### Finding the strain along [100] under uniaxial stress that gives NaGaSi2O6 (C2/c) a chosen band gap

The task here is to find the strain along [100] under uniaxial stress that brings the band gap of NaGaSi2O6 (C2/c) to 3.952 eV, with a tolerance of 0.006 eV. The answer comes from calculations with LDA using ABINIT. The crystal structures were relaxed beforehand with PBE, a different method from the one used for these values. Calculations are available only at the following settings: 0, +0.75, +1.5 and +2.25 %.

The search begins at 0 %, where the result is 4.066 eV. Since the first run already sat at one end of the range of settings and its value was too high, the remaining candidates all lie on one side of it. Of these, +1.5 % comes next, and it gives 3.988 eV.

From a straight line through the two most recent results, the target lies at about +2.19 %. So the next run is at +2.25 %, the nearest available setting. It gives 3.950 eV. That is close enough to 3.952 eV, and the search stops after three runs.

The following table gathers every run from this section, in the order in which it was performed.

| strain (%) | band gap (eV) |
|---|---|
| 0 | 4.066 |
| 1.5 | 3.988 |
| 2.25 | 3.950 |